Among 12 single layers, we seek one with an effective electron mass of 2.23 mₑ, allowing a deviation of 0.03 mₑ. Each candidate is calculated separately with r2SCAN+D3(BJ), using VASP. Earlier calculations supply the minimum direct gap of the candidates, and the table below gathers these values.

| candidate | minimum direct gap (eV) |
|---|---|
| Sb6Te4Se4S | 1.10 |
| Ga3In3Te2Se4 | 1.68 |
| Ge2CO2 | 2.24 |
| HfS2 | 2.44 |
| Sn4TeSe4S3 | 1.05 |
| ZrSn3Se8 | 0.55 |
| ScCl3 | 4.35 |
| PbO | 3.27 |
| Bi2Sb2Te5S | 1.16 |
| SiS2 | 2.65 |
| Ga2In2Se3S | 2.27 |
| PbF4 | 3.50 |

Among single layers, earlier results indicate that a larger minimum direct gap mostly goes with a larger effective electron mass, so the search was steered by the minimum direct gap of each candidate.

The first candidate is Bi2Sb2Te5S, which gives 0.12 mₑ. To bring the value up, the search turns to ScCl3, which has a larger minimum direct gap of 4.35 eV. Its result is 2.25 mₑ. The calculation for ScCl3 gives 2.25 mₑ, which meets the target, so the search ends here after two runs.